Calculations with PBEsol in GPAW 26.7.0 were run to find the pressure that brings the volume per atom of TaNbAl4Ni2 (Cm) to 13.629 Å³, within 0.040 Å³. Runs are restricted to 0, 2.5, 5, 7.5 and 10 GPa, and no intermediate settings can be computed.

A first run at 0 GPa results in 14.444 Å³. So far the value is too high. Since pressure lowers the volume per atom, the next setting lies on the side that corrects this, and 2.5 GPa gives 14.218 Å³. According to a straight line through the last two runs, about 9.0 GPa should meet the target. The run at 10 GPa, the closest setting, gives 13.631 Å³. The target of 13.629 Å³ is met within the tolerance, and no further runs are needed.